For Ba3ZrHf2O9 (P4/mmm), the biaxial strain in the (001) plane was sought at which the minimum direct gap equals 5.382 eV to within 0.005 eV, using GPAW with HSE06@PBE. All structures were relaxed beforehand with PBEsol, and these geometries were kept for the present calculations. Only the settings -0.5, 0, +0.5 and +1 % can be used for the runs.

An initial calculation at +1 % resulted in 5.341 eV. A value that was too low was obtained with the first run, which used an extreme setting. Settings on one side only are left to be tried. 0 % was run next and yielded 5.419 eV. From a straight line through the last two points, the target is expected at approximately +0.47 %, so the nearest available setting, +0.5 %, was used next, giving 5.380 eV. This lies within the tolerance, and the search was completed.